The question here is at which strain along [1-100] under uniaxial stress the transverse strain of MgZnO2 (P-6m2) reaches 0.574 %, within 0.080 %. We answer it with PBEsol calculations in GPAW. Only the settings -2, -1, +1 and +2 % were available for the runs.

A first calculation at -2 % gives a value of 0.784 %. With the value too high, the choice of the next setting follows from the fact that a crystal that is stretched in one direction usually shrinks across it. Accordingly, -1 % is tried next, and it yields 0.393 %. The search ends without a setting inside the tolerance. The target of 0.574 % falls between the results for -2 % and -1 %, which are adjacent among the available settings, yet both miss it. -1 % comes closest, with 0.393 %. Interpolating linearly between the two gives an estimate of about -1.5 %.